I look for a density of states near the Fermi level of 0.70 states/eV per atom, within 0.02 states/eV per atom, among 14 crystals of space group P3m1. The calculations are done with LDA in GPAW 26.7.0, one crystal at a time. These values rest on structures that had already been relaxed, using rev-vdW-DF2 rather than the present method.

For every candidate the mean atomic mass is known in advance, as the following table shows.

\begin{tabular}{lr}
\hline
candidate & mean atomic mass (u) \\
\hline
ZrTiVS6 & 42.5 \\
NbSnSe2S2 & 72.3 \\
Ge2PbC3 & 64.7 \\
HfWSeS3 & 89.6 \\
TaGe2SbTe5 & 120.7 \\
TaWSe2S2 & 97.8 \\
MoPbSe4 & 103.2 \\
HfWTeS3 & 97.7 \\
AlBAs2 & 46.9 \\
TaWTe3S & 129.9 \\
VPtSnSe6 & 93.2 \\
SiGe4C3 & 44.3 \\
Ge3Sn2C3 & 61.4 \\
AlBPN & 20.7 \\
\hline
\end{tabular}

Among crystals of space group P3m1, a higher mean atomic mass has mostly gone with a higher density of states near the Fermi level in earlier results, so I let that steer the search.

1. Starting with AlBAs2, I get 0.31 states/eV per atom.
2. The value falls short, so I look for a higher mean atomic mass and pick TaGe2SbTe5, at 120.7 u. Its result is 0.60 states/eV per atom.
3. The result is too low. The next candidate should have a higher mean atomic mass, so I take TaWTe3S, with 129.9 u, and obtain 0.70 states/eV per atom.

That meets the target 0.70 states/eV per atom within the tolerance, so the search ends with this crystal.